Which of 13 films that contain hafnium has a minimum direct gap of 2.647 eV, within 0.100 eV? We calculate the minimum direct gap candidate by candidate with PBEsol in the unnamed plane-wave code. Before the search starts, we list the mean nearest-neighbour distance of each candidate from earlier calculations.

```
candidate,crystal structure,film,mean nearest-neighbour distance (Å)
Hf2N2O(100),C2/m,11.1 Å,2.07
BaHfAs2(11-20),R-3m,8.0 Å,2.75
Hf2Ti2TeO7(100),–,"12 Å, Te at the surface",1.97
KLaHf2O6(100),I-42m,8.5 Å,2.11
ScHfTaO6(100),P4_2nm,4.8 Å,1.91
K4HfCS6(010),Imm2,5.7 Å,2.36
Na2HfZnO4(010),C2/m,7.8 Å,2.07
HfCu2Se3(110),C2/m,11.2 Å,2.39
ZrHfC2(10-10),R-3m,3.8 Å,2.16
ZrHf3O8(100),Cmmm,10.3 Å,2.01
Hf2SeO3(001),–,"10 Å, Se at the surface",2.18
HfTiO4(001),P-42_1m,12.3 Å,1.88
ZrHfO4(010),Pmmn,7.2 Å,2.01
```

Among films that contain hafnium, a larger mean nearest-neighbour distance has mostly gone together with a smaller minimum direct gap in earlier results, and the search makes use of this.

The search opens with Hf2SeO3(001). Its minimum direct gap is 2.425 eV.

Too low. Next comes ZrHfC2(10-10), with a smaller mean nearest-neighbour distance of 2.16 Å. We obtain 0.487 eV.

With ZrHfC2(10-10) we move away from the target despite its mean nearest-neighbour distance. We keep searching. Since the result is too low, we go to a smaller mean nearest-neighbour distance: HfTiO4(001), at 1.88 Å, gives 2.656 eV.

This crystal matches the target of 2.647 eV, and the search stops after three runs.